# A worked search: matching a target density of states near the Fermi level among crystals that contain ruthenium

Here we search 12 crystals that contain ruthenium for one with a density of states near the Fermi level of 0.961 states/eV per atom, with a tolerance of 0.030 states/eV per atom. Each step is an r2SCAN calculation in GPAW for a single candidate.

The table below lists the mean nearest-neighbour distance of each candidate, taken from earlier calculations.

```
candidate,mean nearest-neighbour distance (Å)
RuMoN2 (R-3m),2.15
TaRuCN (P4/mmm),2.17
RuAs (wurtzite),2.35
TaNbRu6 (P4/mmm),2.74
BaRu2P2 (I4/mmm),2.54
ZnRu2Ge (P4/mmm),2.58
Al2Ru (antifluorite),2.53
HfRu3 (Cu3Au type),2.78
Ru2Mo2CN3 (P3m1),2.04
RuPbAsP (P3m1),2.42
GaRu3 (Cu3Au type),2.69
NbRu (P4/mmm),2.75
```

When we look at earlier results for crystals that contain ruthenium, a larger mean nearest-neighbour distance tends to go with a higher density of states near the Fermi level. That gives us a sensible way to choose. Starting with RuPbAsP, we get a density of states near the Fermi level of 0.565 states/eV per atom. We are below the target, so we go to TaNbRu6, whose mean nearest-neighbour distance of 2.74 Å is larger. This gives 1.104 states/eV per atom. If the mean nearest-neighbour distance and the result were linked by a straight line, the target would sit at about 2.66 Å. We choose GaRu3, whose mean nearest-neighbour distance of 2.69 Å is closest, and get 1.415 states/eV per atom. Against our expectation, GaRu3 gives a result further from the target. Clearly more than the mean nearest-neighbour distance matters here, and we carry on. To bring the value down toward the target, we try Al2Ru, with a smaller mean nearest-neighbour distance of 2.53 Å. The result is 0.398 states/eV per atom. A linear estimate from the last two results suggests a mean nearest-neighbour distance of about 2.62 Å. Among the crystals still left, ZnRu2Ge is nearest, at 2.58 Å. Its result is 0.976 states/eV per atom. This crystal matches the target closely enough, and the search is complete.